Target: a net spin moment per atom of 0.41 μB, within 0.02 μB, among 9 crystals that contain lanthanum. Candidates are computed one by one using AM05 in SIESTA 5.4.2. Prior to these runs, each structure was relaxed with PBEsol. Each candidate's density of states near the Fermi level, from earlier calculations:

\begin{tabular}{lr}
\hline
candidate & DOS within 0.2 eV of the Fermi level (states/eV per atom) \\
\hline
LaMn2Ge2 (I4/mmm) & 0.646 \\
LaMnSi (P4/nmm) & 0.795 \\
La2HfCoO6 (P4/mmm) & 0.173 \\
LaMnSi2 (Cmcm) & 0.475 \\
LaVO3 (R-3c) & 0.571 \\
La2ScFeO6 (P4/mmm) & 0.392 \\
La2CrO4 (I4/mmm) & 0.363 \\
La2ZrCoO6 (P4/mmm) & 0.173 \\
La2FeO4 (I4/mmm) & 0.330 \\
\hline
\end{tabular}

Earlier results show that, for crystals that contain lanthanum, the net spin moment per atom is mostly larger when the density of states near the Fermi level is higher. This guides which candidate comes next. Starting with La2ScFeO6, the net spin moment per atom comes out as 0.25 μB. Too low. Next is LaVO3, with the higher density of states near the Fermi level of 0.571 states/eV per atom, giving 0.40 μB. The result is within tolerance, so this is the crystal sought, and the search ends after two runs.